The question here is which of 12 crystals of space group F-43m has a transverse speed of sound of 4.0 km/s, to within 0.1 km/s. I calculated the transverse speed of sound of the candidates one after another with SevenNet-0, using SevenNet.

From earlier calculations, I compiled the volume per atom of all candidates, as listed below.

```
candidate    volume per atom (Å³)
V4FeS8                      17.01
TiNbAlMo                    16.42
KNaNbSbO6                   12.95
NbMnAlCo                    13.39
MgAl4CdO8                   10.31
HfVMnOs                     14.93
MgSc4ZnN4F4                 13.49
MgZnIn4O8                   13.27
TaMnAlCo                    13.35
VMnAlCo                     12.16
TiTaW2                      16.61
InCu4Pd                     13.93
```

The choice of candidates was guided by earlier results for crystals of space group F-43m, in which a larger volume per atom was mostly accompanied by a lower transverse speed of sound. My first calculation was for TaMnAlCo, giving 2.3 km/s. Since the result is below the target, the next candidate was MgAl4CdO8, with a smaller volume per atom of 10.31 Å³. This gave 4.0 km/s. The crystal thus meets the criterion, and the search was complete after two runs.